Required thickness of a film with (001) faces for a target net spin moment per atom in Fe (bcc)

We need the thickness of a film with (001) faces that brings the net spin moment per atom of Fe (bcc) to 2.54 μB, within 0.02 μB. Runs are made with PBE in VASP. Results can be obtained only for 5.7, 9.9, 14.2 and 18.5 Å.

Start at 5.7 Å. Result: 2.73 μB. The first run used a setting at the end of the range. Its result was too high. Only settings on one side remain. The next run uses 9.9 Å. It gives 2.53 μB. The result is close enough to 2.54 μB. The search ends here, after two runs.